Determination of the pressure required for a target density in LaYO3 (P3m1)

The pressure at which the density of LaYO3 (P3m1) reaches 6.138 g/cm³, within 0.020 g/cm³, was determined from PET-OMat-S calculations performed with UPET. Runs can be performed only at the settings 0, 2.5, 5, 7.5 and 10 GPa, and no intermediate values are accessible.

At 0 GPa, a value of 6.021 g/cm³ was obtained. The value obtained so far was too low. Since pressure raises the density, the search moved to 5 GPa, which gave 6.265 g/cm³. A linear estimate based on the last two results places the target near 2.4 GPa. The closest available setting is 2.5 GPa, at which 6.147 g/cm³ was obtained. The target of 6.138 g/cm³ is thus met within the tolerance, and the search was concluded after three runs.

For reference, the runs discussed above are tabulated below in the order in which they were made.

```
pressure (GPa)  density (g/cm³)
0                         6.021
5                         6.265
2.5                       6.147
```